Tuning the lattice parameter b of Sr3CdSiGe4 (Cm) by share of Sr replaced by Ba

To pin down the share of Sr replaced by Ba at which Sr3CdSiGe4 (Cm) had a lattice parameter b of 4.43 Å, within 0.01 Å, a series of PBEsol runs was made in CP2K. Only a fixed set of settings was available for the simulations: 0, 33.3, 66.7 and 100 %.

At 66.7 %, the starting point, the result was 4.41 Å. The value was below the target, but one run gave no direction, so the next was made at 100 %, giving 4.47 Å. Neither of the two neighbouring settings, 66.7 % and 100 %, gave a result within the tolerance, even though 4.43 Å lay between their values. The best of them was 66.7 %, with 4.41 Å. A straight line between the two results met the target at roughly 78 %.